### Selecting crystals that contain niobium by transverse speed of sound

Which of 11 crystals that contain niobium has a transverse speed of sound of 4.648 km/s, within 0.100 km/s? Candidates are calculated one after another with r2SCAN in VASP.

The table lists the volume per atom for each candidate, known from earlier calculations.

```
candidate,volume per atom (Å³)
TaNbBi2 (Imm2),23.04
NbAs2 (C2/m),18.19
Nb3Sb (Pm-3n),18.38
NbAg3S4 (P-43m),27.61
Nb3Ag (Fm-3m),17.82
HfNbC2 (P4/mmm),11.89
TaNbIn2O8 (P2),12.14
NbRu (P4/mmm),15.78
NbB2 (P6/mmm),9.34
Cs2NbSbO6 (Fm-3m),13.96
Ca2NbAlO6 (Fm-3m),11.28
```

Earlier results for crystals that contain niobium show that those with a larger volume per atom mostly have a lower transverse speed of sound. This guides the choice among the candidates.

Starting with TaNbIn2O8 gives 3.174 km/s. Since the result falls short of the target, NbB2 follows, its volume per atom being smaller at 9.34 Å³. The result is 5.544 km/s. The last two points, taken on a straight line, suggest a volume per atom of about 10.40 Å³. The best remaining match is Ca2NbAlO6, with 11.28 Å³, and its result is 5.106 km/s. Too high a value calls for a larger volume per atom. The candidate HfNbC2, with 11.89 Å³, is calculated next and gives 4.446 km/s. Results so far, together with the search rule, put the volume per atom of the sought crystal between 11.28 Å³ and 11.89 Å³. Among the untried candidates, none lies in this range, so the search stops here after four runs. The closest value, 4.446 km/s, was that of HfNbC2.